## Finding the right strain along [100] under uniaxial stress for a chosen transverse strain in FeCo2Ni (P4/mmm)

We want the strain along [100] under uniaxial stress at which FeCo2Ni (P4/mmm) has a transverse strain of -0.71 %, to within 0.08 %, and we find it with LDA calculations in VASP 6.6.1. Only -2, -1, +1 and +2 % are available as settings for the runs.

To begin with, a run at -2 % gives 0.82 %. The value so far is too high. Since a crystal that is stretched in one direction usually shrinks across it, the next setting to try is -1 %, which gives 0.40 %. The linear estimate from the last two runs is about +1.6 %. The nearest setting to that is +2 %, and the run there gives -0.73 %. This meets the target of -0.71 % within the tolerance, so no further runs are needed. In all, the search took three runs.